We want the biaxial strain in the (001) plane at which AlSb (zinc blende) has a volume per atom of 29.95 Å³, to within 0.05 Å³. The runs use PET-MAD-S 1.6 in UPET. The available settings are 0, +1, +2 and +3 %. There are no runs at any other setting.

We start at 0 %. That gives 29.56 Å³. We know that stretching a crystal usually gives it more volume. With the current value too low, that points to +2 %, and the run there gives 30.11 Å³. A straight line through the last two runs reaches the target at about +1.4 %. The nearest available setting is +1 %, which gives 29.84 Å³. The search ends without a match. The target of 29.95 Å³ falls between the results for +1 % and +2 %, which are neighbours, but both miss the tolerance. +1 % comes closest with 29.84 Å³. Interpolating linearly gives about +1.4 % for the target.